Suppose we need the mean nearest-neighbour distance of Nb2CN (R-3m) to be 2.2121 Å, within 0.0004 Å. We find the biaxial strain in the (10-10) plane that achieves this by calculating with SevenNet-0 in SevenNet 0.13.0 at one setting after another. The calculations can only be run at the following settings: -1, -0.5, 0, +0.5 and +1 %.

To start, we try 0 %, which gives 2.2156 Å.

The result so far is too high. Since stretching a crystal usually moves its atoms apart, the next setting should lie on the side that corrects this, so we ran -0.5 %, which gave 2.2118 Å.

That is close enough to the target of 2.2121 Å, and no further runs were needed. In total the search took two runs.

An interpolation between the runs suggests that about -0.461 % would give exactly 2.2121 Å.